The task is to find, among 12 crystals of space group I4/m, a crystal with a minimum direct gap of 2.1 eV. The tolerance is 0.1 eV. The calculations use PBEsol in SIESTA, one candidate at a time. Earlier calculations give the formation energy of each candidate. The table lists them.

| candidate | formation energy (eV/atom) |
|---|---|
| Sr2TaBiO6 | −2.705 |
| Sr2HfSnO6 | −2.991 |
| Sr2ZrTiO6 | −3.536 |
| Ca2TaBiO6 | −2.611 |
| K4NaCl5 | −2.121 |
| Ba2TaBiO6 | −2.743 |
| ZnIn2GeO6 | −1.430 |
| ZnAl2GeO6 | −1.612 |
| Sc2ZnGeO6 | −2.384 |
| Sr2ZnWO6 | −2.687 |
| Ca2ZnWO6 | −2.631 |
| Sr2ZrHfO6 | −3.562 |

Among crystals of space group I4/m, a higher formation energy mostly goes with a smaller minimum direct gap. Earlier results show this. We use it to choose the next candidate.

The search begins with Ca2ZnWO6, which gives 2.9 eV. Since the result is too high, the next candidate has a higher formation energy. It is Sc2ZnGeO6, whose formation energy is −2.384 eV/atom. The calculation gives 2.0 eV. The value meets the target of 2.1 eV. The search ends with this crystal.